The task is to find, among 10 crystals of space group P3m1 that contain phosphorus, a crystal with an elastic constant C44 of 35.2 GPa, to within 0.8 GPa. Each candidate is calculated separately with PET-OMat-S in UPET 0.3.1. Earlier calculations give the volume per atom of each candidate. The table below lists these values.

| candidate | volume per atom (Å³) |
|---|---|
| In6AsP5 | 26.96 |
| GaIn5As3P3 | 27.08 |
| TaWMoP3 | 14.99 |
| Ga3InP4 | 22.24 |
| GaTlAsP | 26.15 |
| Al5InP6 | 21.73 |
| Ga4In2As3P3 | 24.17 |
| MnCdPI | 24.07 |
| Al4In2As3P3 | 23.96 |
| AlGa2P3 | 20.87 |

Among crystals of space group P3m1 that contain phosphorus, a larger volume per atom has mostly gone with a lower elastic constant C44 in earlier results. This helps us decide which candidate to try. We begin with GaIn5As3P3. Its elastic constant C44 comes out as 25.0 GPa. We are below the target, so the next crystal should have a smaller volume per atom. GaTlAsP fits, with 26.15 Å³, and gives 23.2 GPa. This is a setback. GaTlAsP lands further from the target, contrary to the rule of thumb, which shows that the volume per atom is not the only factor. We keep searching. We are below the target, so the next crystal should have a smaller volume per atom. Ga4In2As3P3 fits, with 24.17 Å³, and gives 29.1 GPa. Following the straight line through the last two results leads to a volume per atom near 22.12 Å³. The best match left is Ga3InP4, at 22.24 Å³. Its value is 35.4 GPa. The result lies within the tolerance, so we have found the crystal we wanted after four runs.